Which of the films that contain oxygen has the desired ionisation energy

Which of 10 films that contain oxygen has an ionisation energy of 5.30 eV, within 0.10 eV? To answer this, PBE calculations are run in Quantum ESPRESSO on one candidate after another.

For each candidate, the mean nearest-neighbour distance is already known from earlier calculations. These values are listed below.

| candidate | crystal structure | film | mean nearest-neighbour distance (Å) |
|---|---|---|---|
| Cu3AgO2(0001) | R-3m | 9.2 Å | 1.9255 |
| LuYV2O8(100) | I-4m2 | 3.6 Å | 1.8045 |
| SiO2(100) | P4_12_12 | 5.1 Å | 1.6370 |
| CaO(110) | rock salt | 8.6 Å | 2.3115 |
| V2Cd2O7(110) | C2/m | 11.1 Å | 1.8172 |
| ZnO(10-10) | wurtzite | 8.5 Å | 1.9251 |
| GaInO3(0001) | R-3 | 4.8 Å | 2.0154 |
| SnO2(100) | Pbcn | 9.6 Å | 2.0401 |
| Zn2CdO3(100) | C2 | 5.1 Å | 1.9574 |
| NbBO4(110) | I4_1/amd | 4.4 Å | 1.5855 |

Among films that contain oxygen, earlier results show that those with a larger mean nearest-neighbour distance mostly have a lower ionisation energy. This trend guided the choice of candidates.

Starting with ZnO(10-10), the calculated ionisation energy is 5.83 eV.

Since the result lies above the target, the next candidate should have a larger mean nearest-neighbour distance. This is GaInO3(0001), with 2.0154 Å, and its calculation gives 5.29 eV.

This crystal is therefore the one that was sought, found after two runs.